**A target maximum gap near the Fermi level among point defects in crystals that contain silicon**

The goal is to find, among 8 point defects in crystals that contain silicon, one with a maximum gap near the Fermi level of 1.16 eV to within 0.10 eV. We compute the maximum gap near the Fermi level candidate by candidate, using r2SCAN in the unnamed plane-wave code. The table below lists the distance to the site's neighbours of each candidate, known from earlier calculations.

```json
[
  {"candidate": "SiN2", "crystal structure": "Pa-3", "defect": "B-doped, cell of 48 atoms", "mean distance to neighbours (Å)": 1.857},
  {"candidate": "CdSiAs2", "crystal structure": "I-42d", "defect": "25% Ga", "mean distance to neighbours (Å)": 2.530},
  {"candidate": "MgSiN2", "crystal structure": "Pna2_1", "defect": "Mn-doped, cell of 32 atoms", "mean distance to neighbours (Å)": 2.115},
  {"candidate": "Si7Ge", "crystal structure": "Cm", "defect": "2.38% Al", "mean distance to neighbours (Å)": 2.432},
  {"candidate": "Si", "crystal structure": "C2/m", "defect": "Bi-doped, cell of 32 atoms", "mean distance to neighbours (Å)": 2.686},
  {"candidate": "Sr3SiO", "crystal structure": "Pnma", "defect": "As-doped, cell of 40 atoms", "mean distance to neighbours (Å)": 3.398},
  {"candidate": "SnSiO4", "crystal structure": "Cmmm", "defect": "3.12% N", "mean distance to neighbours (Å)": 2.059},
  {"candidate": "Ag2HgSiS4", "crystal structure": "I-42m", "defect": "Ga-doped, cell of 32 atoms", "mean distance to neighbours (Å)": 2.489}
]
```

Earlier results for point defects in crystals that contain silicon show that those with a larger distance to the site's neighbours mostly have a smaller maximum gap near the Fermi level, so we use that to choose.

1. We start with CdSiAs2 with 25% Ga, whose maximum gap near the Fermi level comes out as 0.29 eV.
2. This undershoots. The search turns to Si7Ge with 2.38% Al, whose distance to the site's neighbours is smaller at 2.432 Å. The result is 0.68 eV.
3. Below the target. Next is Mn-doped MgSiN2, whose distance to the site's neighbours is smaller at 2.115 Å, giving 3.19 eV.

So this is where the search ends up after three runs. From the results so far and the rule we used to steer it, the crystal we want should have a distance to the site's neighbours between 2.115 Å and 2.432 Å, with 1.16 eV as the goal. None of the candidates we haven't tried yet falls inside that range. The closest result was for Si7Ge with 2.38% Al, at 0.68 eV.